Searching crystals that contain tantalum for a target c-axis phonon-limited resistivity at 300 K

Which of 11 crystals that contain tantalum has a c-axis phonon-limited resistivity at 300 K of 33.57 μΩ cm, within 1.00 μΩ cm? You calculate the c-axis phonon-limited resistivity at 300 K for one candidate at a time with PBEsol in the unnamed code.

We start from known values. The next table gives the Drude plasma energy of each candidate from earlier work.

```
candidate,Drude plasma energy (eV)
TaAu3 (P4/mmm),6.61
Ta2W (P-3m1),7.24
Ta2VMo3 (P4/mmm),7.75
TaAl5 (R32),3.84
TaSiSb (P4/nmm),2.59
Ta3Mo2 (R-3m),6.07
HfTaCN (R3m),7.00
TaVN2 (P-6m2),3.01
ZrTaGe2 (P4/mmm),4.33
TaSiP (P4/nmm),2.67
TaVC2 (R-3m),5.42
```

We pick candidates with a simple rule that holds for crystals that contain tantalum: a higher Drude plasma energy usually comes with a lower c-axis phonon-limited resistivity at 300 K. The first candidate is TaAu3, and its c-axis phonon-limited resistivity at 300 K comes out as 16.38 μΩ cm. To raise the value, you take TaAl5, with a lower Drude plasma energy (3.84 eV), and obtain 11.33 μΩ cm. The rule of thumb fails for TaAl5, whose result lies further from the target. Other factors besides the Drude plasma energy matter, and the search continues. To raise the value, you take TaSiSb, with a lower Drude plasma energy (2.59 eV), and obtain 33.66 μΩ cm. That matches the target of 33.57 μΩ cm, and the search ends after three runs.